**ScGaN2 (P3m1): search over pressure for a target lattice parameter a**

Goal: a lattice parameter a of 3.329 Å (within 0.001 Å) for ScGaN2 (P3m1), to be reached by adjusting the pressure. All runs used PBEsol in VASP. The runs were limited to 0, 1.5, 3 and 6 GPa. No other settings were possible.

Started at 0 GPa. Result: 3.359 Å. Since the value was too high and pressure usually shortens the lattice parameters, the setting was moved to 1.5 GPa. That run gave 3.350 Å. A straight line through the last two runs reached the target at about 5.0 GPa. The nearest available setting was 6 GPa, which gave 3.329 Å. The search ended here, since the result was inside the tolerance. Total: three runs.